The target is a minimum direct gap of 0.45 eV for Bi2Se3 (R-3m), within 0.01 eV. To find the biaxial strain in the (0001) plane that gives it, runs with r2SCAN+rVV10 in VASP 6.6.1 were made. Geometries come from an earlier relaxation with PBE+D3(BJ). Calculations can only be run at -2, -1, 0, +1 and +2 %.

With the first setting, 0 %, the value is 0.39 eV. Since the value is too low and the direction is not yet known, a second run follows at +1 %, giving 0.33 eV. The last two runs, joined by a straight line, point to about -1.0 %. Taking the nearest setting, -1 %, gives 0.45 eV. That is close enough to 0.45 eV, so the search stops after three runs.

In the table that follows, each run is given in the order in which it was performed.

| strain (%) | minimum direct gap (eV) |
|---|---|
| 0 | 0.39 |
| 1 | 0.33 |
| -1 | 0.45 |